## On the pressure required for a prescribed lattice parameter c of SnS2 (P6_3mc)

Calculations with r2SCAN+rVV10 in VASP 6.6.1 are used to find the pressure at which the lattice parameter c of SnS2 (P6_3mc) is 10.9098 Å, within 0.0600 Å. Only the settings 0, 2, 4, 6 and 8 GPa are accessible to the calculations.

At 0 GPa, the first calculation yields 11.9295 Å.
The current value is too high. It is known that pressure usually shortens the lattice parameters. The search therefore moves to 4 GPa, which yields 11.1440 Å.
From a linear estimate based on the last two runs, the target lies at about 5.2 GPa. The next run is therefore made at 6 GPa, the nearest available setting, and gives 10.9417 Å.
This value meets the target of 10.9098 Å within the tolerance, and no further run is needed.